**Selecting the pressure for a given lattice parameter a in SrS (rock salt)**

The aim is to determine the pressure at which the lattice parameter a of SrS (rock salt) reaches 5.918 Å to within 0.010 Å. The question is addressed through calculations with PBEsol in SIESTA. Runs were possible at 0, 2, 4, 6 and 8 GPa only, and the discussion below is confined to these settings.

The first calculation, at 0 GPa, gives 5.990 Å.

At 2 GPa, the calculation gives 5.922 Å. This setting was selected because the preceding value was too high and because pressure usually shortens the lattice parameters. This lies within the tolerance, and the search therefore ends after two runs.